### Data for Nb (bcc): Debye temperature against share of Nb replaced by W

At which share of Nb replaced by W does the Debye temperature of Nb (bcc) reach 325.9 K, within 5.0 K? This is determined by calculations with PET-MAD-S 1.6 in UPET. No settings other than 25, 50, 75 and 100 % were considered in the calculations.

The value obtained in the first run, at 100 %, is 337.4 K. The extreme setting used first gave too high a value. Consequently, only the settings on one side were left to be tried, and the run with 50 % followed, yielding 268.2 K.

The target is enclosed by the runs at 50 % and 100 %. The intermediate setting 75 % is therefore used, and 325.4 K is obtained. This value lies within the tolerance, so the search was concluded after three runs. Interpolation between the runs places the exact value of 325.9 K at about 76.0 %.